### Searching crystals of three elements for a target band gap

Among 13 crystals of three elements, we look for a band gap of 5.8 eV, within 0.1 eV. One candidate at a time, HSE06 calculations in VASP 6.6.1 give the band gap. Earlier calculations give the formation energy for every candidate, as the following table shows.

\begin{tabular}{lrr}
\hline
candidate & structure & formation energy (eV/atom) \\
\hline
KInO2 & R-3m & -1.340 \\
ZnPb4Te5 & C2/m & -0.403 \\
MgHgS2 & Cm & -0.877 \\
Na3PSe4 & I-43m & -0.858 \\
Mg2TeS & Cm & -1.240 \\
In6AsN5 & P31m & 0.048 \\
MgHg2Te3 & P3m1 & -0.524 \\
KGaTe2 & I-42d & -0.787 \\
MgZnS2 & Pmc2\_1 & -1.239 \\
CaWO4 & I4\_1/a & -2.669 \\
AlAgTe2 & P3m1 & -0.356 \\
Al6AsN5 & P31m & -1.227 \\
Ga4SbP3 & P-43m & -0.379 \\
\hline
\end{tabular}

We choose candidates using a trend from earlier results for crystals of three elements: where the formation energy is higher, the band gap is mostly smaller.

Our first calculation, for Na3PSe4, yields 2.2 eV.

The result is too low. Next comes CaWO4, whose formation energy is lower at −2.669 eV/atom, and it yields 5.8 eV.

So this crystal is the one we look for, found after two runs.